The task was to find, among 11 crystals that contain sulfur, one whose density was 6.9 g/cm³ within 0.2 g/cm³. Candidates were calculated one at a time with PET-OMAD-S+D3(BJ) in UPET.

Each candidate's mean atomic mass, known beforehand, is listed here.

| candidate | structure | mean atomic mass (u) |
|---|---|---|
| NaHS | R3m | 18.69 |
| MoSeS | P-3m1 | 68.99 |
| Mo4TeSe4S3 | Pm | 76.96 |
| Mg3Cd5S8 | Pm | 55.72 |
| MgBeHgS3 | P3m1 | 55.01 |
| WMoSe3S | Pmn2_1 | 91.46 |
| ZnHgSeS | R3m | 94.25 |
| WMoTe2SeS | Pmn2_1 | 107.67 |
| Zn3Se2S | Cmc2_1 | 64.36 |
| ZnSO4 | Pnma | 26.91 |
| Mo2TeSe2S | R3m | 84.92 |

We relied on a trend seen earlier for crystals that contain sulfur, where those with a higher mean atomic mass mostly also had a higher density. The density of Mg3Cd5S8, the first candidate, was 4.0 g/cm³. Too low: the next choice was ZnHgSeS, whose mean atomic mass was higher at 94.25 u. The result was 6.8 g/cm³. With this result the crystal was identified, and the search was complete.